Which of 13 crystals that contain bromine has an effective electron mass of 0.365 mₑ within 0.005 mₑ? Candidates are calculated one after the other with PBE in CP2K. Values of minimum direct gap for each candidate, from earlier calculations, are listed below.

| candidate | structure | minimum direct gap (eV) |
|---|---|---|
| Tl3BrCl2 | P-6m2 | 2.196 |
| Na2AuBr2Cl | P3m1 | 1.167 |
| KInBr2 | P-3m1 | 2.728 |
| CsSrBr3 | P1 | 4.346 |
| Ag2SeBr6 | Fm-3m | 1.084 |
| Rb2SnPbBr6 | P4/mmm | 1.043 |
| Ca2Br2O | Cmmm | 3.349 |
| LiCuHBr | R3m | 2.090 |
| Tl3I2Br | P-6m2 | 2.029 |
| Sr2Br2O | Cmmm | 3.565 |
| Li4Br3Cl | Pm-3m | 5.137 |
| Cs2Pb2Br3Cl3 | P-4m2 | 1.884 |
| KAuBr2 | P-3m1 | 0.965 |

Earlier results for crystals that contain bromine show that those with a larger minimum direct gap mostly have a larger effective electron mass. This guides the choice of candidates.

Starting with Tl3BrCl2, the result is 0.301 mₑ. The result falls short of the target. The next candidate has a larger minimum direct gap: Sr2Br2O (3.565 eV), which gives 0.330 mₑ. Too low. Moving to a larger minimum direct gap, the next run is CsSrBr3 (minimum direct gap 4.346 eV), with a result of 0.366 mₑ. The crystal therefore matches the target, and no further candidates are needed.